### Matching a target bulk modulus within crystals of space group C2/m

Which of 11 crystals of space group C2/m has a bulk modulus of 139.8 GPa, within 6.0 GPa? Bulk modulus is calculated one candidate at a time with PET-MAD-S 1.6+D3(BJ) in UPET 0.3.1. From earlier calculations, the candidates have the following mean nearest-neighbour distances.

```
candidate     mean nearest-neighbour distance (Å)
Nb2Sn3S10                                   2.486
Y2Sc5N7                                     2.231
Bi2Sb2Te3Se3                                2.893
CaNb2O6                                     1.909
Ga3Te2S                                     2.465
Y2ScInN4                                    2.322
HfPtS4                                      2.439
BiBr3                                       2.872
Bi6Te3Se4S2                                 2.870
YScN2                                       2.279
Sr2InSbN4                                   2.309
```

For crystals of space group C2/m, earlier results link a larger mean nearest-neighbour distance mostly to a lower bulk modulus, which guides the next choice. The first candidate, Y2Sc5N7, gives 178.5 GPa. This is too high, so a crystal with a larger mean nearest-neighbour distance is taken next: HfPtS4, whose mean nearest-neighbour distance is 2.439 Å. It gives 40.0 GPa. Linear estimate from the last two results: mean nearest-neighbour distance about 2.289 Å. Closest remaining is YScN2, at 2.279 Å, giving 163.6 GPa. By a straight line through the last two points, the target lies near 2.310 Å in mean nearest-neighbour distance. Sr2InSbN4 (2.309 Å) is nearest and gives 138.1 GPa. This crystal meets the target of 139.8 GPa within tolerance. Search ends.